For Li3AlH6 (R-3), the question is which strain along [0001] under uniaxial stress yields a band gap of 3.24 eV, within 0.01 eV. The answer is sought through AM05 calculations performed with Quantum ESPRESSO 7.5. The structures used here are those obtained from an earlier relaxation with PBEsol. Calculations are available only at the following settings: 0, +1, +2 and +3 %.

The search begins at +2 %, which gives 3.29 eV. A second run is needed to find the direction, the first value being too high. It is made at +3 % and gives 3.24 eV. The target is thereby reached within the tolerance, which ends the search after a total of two runs.